## Selecting, from crystals of space group P4mm that contain germanium, a crystal of given Young's modulus

Calculations with PBEsol in the unnamed plane-wave code are used to find, among 9 crystals of space group P4mm that contain germanium, a crystal with a Young's modulus of 234 GPa, within 3 GPa. The candidates are treated one at a time. Earlier calculations provide the formation energy for every candidate. These values are collected below.

<table>
<tr><th>candidate</th><th>formation energy (eV/atom)</th></tr>
<tr><td>TiTaV2Ge2</td><td>-0.54</td></tr>
<tr><td>TiTaGe2</td><td>-0.37</td></tr>
<tr><td>TiWGe2</td><td>-0.24</td></tr>
<tr><td>NbWSi3Ge</td><td>-0.44</td></tr>
<tr><td>VIrRuGe</td><td>-0.26</td></tr>
<tr><td>TiMoGe2</td><td>-0.36</td></tr>
<tr><td>ZrTaV2Ge2</td><td>-0.58</td></tr>
<tr><td>Ni2Pt2SiGe</td><td>-0.56</td></tr>
<tr><td>HfTaV2Ge2</td><td>-0.56</td></tr>
</table>

In selecting candidates, use is made of the observation, based on earlier results for crystals of space group P4mm that contain germanium, that a higher formation energy is mostly associated with a higher Young's modulus. The calculation for TiWGe2, taken first, gives 238 GPa. The result is above the target, which points to a crystal with a lower formation energy. For VIrRuGe, with a formation energy of -0.26 eV/atom, the value obtained is 233 GPa. As this value is within the tolerance of the target, the search is concluded, and this crystal is the one sought.